Matching a required maximum zone-centre phonon frequency without LO shift across crystals of space group Pmm2

Using r2SCAN in the unnamed plane-wave code, we calculated the maximum zone-centre phonon frequency without LO shift for one candidate at a time in order to find which of 16 crystals of space group Pmm2 reaches 200.7 cm⁻¹ within 20.0 cm⁻¹. Prior calculations have established the mean nearest-neighbour distance of all the candidates, and we summarise them as follows.

| candidate | mean nearest-neighbour distance (Å) |
|---|---|
| TaGaCd2Bi4 | 2.7726 |
| In6Sb5P | 2.7466 |
| AlIn5N6 | 2.0686 |
| Hg4SeS3 | 2.5788 |
| RuW2MoC4 | 2.1730 |
| Al2GaInSb4 | 2.6837 |
| GaIn5N6 | 2.0900 |
| Ga4SbAs2P | 2.4346 |
| MgZn5Se6 | 2.4619 |
| Al5InAs6 | 2.4687 |
| GaIn3Sb4 | 2.7510 |
| GaIn5BiP5 | 2.5568 |
| Ga6Sb5P | 2.5566 |
| Al3InAsP3 | 2.4126 |
| Al5InP6 | 2.3820 |
| CuIrW2 | 2.6916 |

Earlier data for crystals of space group Pmm2 suggest that the mean nearest-neighbour distance and the maximum zone-centre phonon frequency without LO shift vary in opposite directions: where the mean nearest-neighbour distance is larger, the maximum zone-centre phonon frequency without LO shift is mostly lower. The choice of candidates followed this pattern.

The initial candidate was RuW2MoC4, whose maximum zone-centre phonon frequency without LO shift came out at 734.5 cm⁻¹. Since the value was too high, TaGaCd2Bi4 was calculated next, its mean nearest-neighbour distance of 2.7726 Å being larger. The result was 178.7 cm⁻¹. Joining the last two results by a straight line gives a mean nearest-neighbour distance of approximately 2.7489 Å for the target. The candidate nearest to this, GaIn3Sb4 (2.7510 Å), returned 201.8 cm⁻¹. This crystal thus satisfies the target of 200.7 cm⁻¹ and concludes the search.